The question addressed here is which biaxial strain in the (0001) plane brings the effective electron mass of W3MoTe2Se6 (P3m1) to 0.511 mₑ, to within 0.004 mₑ, and it is answered by a series of PBE+D3(BJ) calculations with VASP. Within the present set of calculations, the setting can take only the values -1.5, -0.75, 0 and +0.75 %, and values in between are not accessible.

The first run, at +0.75 %, gives 0.555 mₑ. The extreme setting used in the first run produced a value that was too high, which leaves only one side of the range open. The run with -0.75 % follows and gives 0.508 mₑ. The target of 0.511 mₑ is thus met within the tolerance, which concludes the search.